Finding the biaxial strain in the (100) plane that gives AlGa5In2N8 (Cm) a chosen volume per atom

We want to find the biaxial strain in the (100) plane at which AlGa5In2N8 (Cm) has a volume per atom of 12.341 Å³, give or take 0.040 Å³. To get there we run PET-OMat-S+D3(BJ) calculations in UPET. The list of possible settings is short: 0, +1.5, +3 and +4.5 %. Nothing outside that list can be run.

The first run is at +1.5 %, and it gives 12.608 Å³. The value so far is too high. We know that stretching a crystal usually gives it more volume, so the next setting should be on the side this points to. That is 0 %, and it gives 12.335 Å³. That is within the tolerance of the target, so the search ends here.